## Tuning the uniaxial stress of Ga2In2AsP3 (R3m) by strain along [0001] under uniaxial stress

Ga2In2AsP3 (R3m), uniaxial stress. Want -1.40 GPa, within 0.30 GPa. Will scan strain along [0001] under uniaxial stress. MACE-MPA-0 calculations in MACE 0.3.16. Settings are limited to -3, -1.5, +1.5 and +3 %. Other values cannot be run.

Initial setting -3 %. Got -3.19 GPa. The result is too low. From physics, more stretching needs more tensile stress. So the search goes to -1.5 %. It gives -1.60 GPa. That is within the tolerance. We stop here.